### Crystals of three elements screened by maximum zone-centre phonon frequency without LO shift

This experiment searches 11 crystals of three elements for a maximum zone-centre phonon frequency without LO shift of 607.65 cm⁻¹, with a tolerance of 30.00 cm⁻¹. The maximum zone-centre phonon frequency without LO shift of each candidate is obtained separately with r2SCAN in the unnamed code. Values of volume per atom from earlier calculations are given for all candidates in the table below.

```
candidate     structure  volume per atom (Å³)
SiCN2            Pmn2_1                  8.93
Hg3Se2S            P3m1                 28.39
InCu3O2            R-3m                 15.74
LuPtSb     half-Heusler                 22.82
BaCu2As2         I4/mmm                 20.84
YScO3               R32                 13.07
Sc3ZrN4           Pm-3m                 11.51
CoNiSe2            R-3m                 18.06
Mg2SiO4           P-3m1                 10.42
ThZr2O6            C2/m                 14.71
TiSnO4           I4_1md                 11.27
```

For crystals of three elements, previous results show that the maximum zone-centre phonon frequency without LO shift is mostly lower where the volume per atom is larger. The next candidate is chosen with this in mind. The first candidate is TiSnO4, and its maximum zone-centre phonon frequency without LO shift comes out at 780.43 cm⁻¹. This is too high, so a crystal with a larger volume per atom is taken next: ThZr2O6, with 14.71 Å³. It gives 719.00 cm⁻¹. The last two results, taken on a straight line, point to a volume per atom of about 20.95 Å³. The next candidate is therefore BaCu2As2 (20.84 Å³), giving 192.44 cm⁻¹. Estimate (straight line through the last two results): volume per atom about 16.01 Å³. Nearest remaining: InCu3O2 (15.74 Å³). Result: 620.61 cm⁻¹. This crystal meets the target of 607.65 cm⁻¹, which concludes the search after four runs.